# Which of the crystals of three elements has the wanted effective electron mass?

Our goal is an effective electron mass of 0.226 mₑ, within 0.020 mₑ, among 13 crystals of three elements. We compute the effective electron mass of one candidate after another with PBEsol in the unnamed code.

We already know the band gap of each candidate from previous calculations. The values are as follows.

| candidate | structure | band gap (eV) |
|---|---|---|
| GaInP2 | Pmn2_1 | 0.977 |
| AuBS2 | I-42d | 1.478 |
| BaZnF4 | Cmc2_1 | 4.611 |
| WPbS4 | I4_1/a | 0.723 |
| Sr3Ta2O8 | R-3m | 4.142 |
| GaPO4 | C222_1 | 4.558 |
| Al5Sb4As | R3m | 0.419 |
| BiPO4 | Cmcm | 3.778 |
| Gd3GaO6 | Cm | 2.407 |
| Pb6TeSe5 | P-6m2 | 0.774 |
| SrZnO2 | Cmcm | 2.118 |
| SnPb5O8 | P4_22_12 | 1.389 |
| CaMg5N4 | C2 | 1.094 |

For crystals of three elements, earlier results link a larger band gap to a larger effective electron mass in most cases. We let this steer the search.

Our first choice, GaPO4, yields 0.538 mₑ. Since the value lies above the target, we move to a smaller band gap and take BiPO4, at 3.778 eV. It yields 0.535 mₑ. That is too high, so we turn to a crystal with a smaller band gap: Gd3GaO6, with 2.407 eV. It gives 0.473 mₑ. The value is too high. Next comes AuBS2, whose band gap of 1.478 eV is smaller, and it gives 0.226 mₑ. This is the crystal we are looking for, so the search stops here.